The target was a bulk modulus of 65.1 GPa, within 6.0 GPa. The candidates were 12 crystals of space group Cm. I calculated one at a time, with r2SCAN in the unnamed plane-wave code.

Below is what earlier calculations give for the mean nearest-neighbour distance of each candidate.

| candidate | mean nearest-neighbour distance (Å) |
|---|---|
| ZnCd2HgTe4 | 2.7453 |
| Mg2HgSeS2 | 2.4856 |
| SiGe2Sn | 2.4568 |
| Hg4Se3S | 2.6254 |
| CrPd3Pt | 2.7338 |
| AlGaInN3 | 1.9405 |
| Si7Ge4Pb | 2.3951 |
| Al4GaInN6 | 1.9074 |
| Si7Ge4Sn | 2.3905 |
| ZnCd3Te2SeS | 2.5432 |
| In6SbAs4P | 2.6252 |
| GeSn2Te3Se | 2.8542 |

I chose by mean nearest-neighbour distance. In earlier results for crystals of space group Cm, crystals with a larger mean nearest-neighbour distance mostly have a lower bulk modulus.

I started with ZnCd3Te2SeS, which gave 49.6 GPa.

Too low. Next was Mg2HgSeS2, with a smaller mean nearest-neighbour distance of 2.4856 Å. The result was 55.6 GPa.

Drawing a straight line through the last two points gives a mean nearest-neighbour distance of roughly 2.3944 Å. Si7Ge4Pb, at 2.3951 Å, is the nearest one left. It gave 78.5 GPa.

A straight line through the two latest results hits the target at a mean nearest-neighbour distance of about 2.4481 Å. The best match left is SiGe2Sn, at 2.4568 Å, and it gave 68.3 GPa.

This one fits, so I stopped here.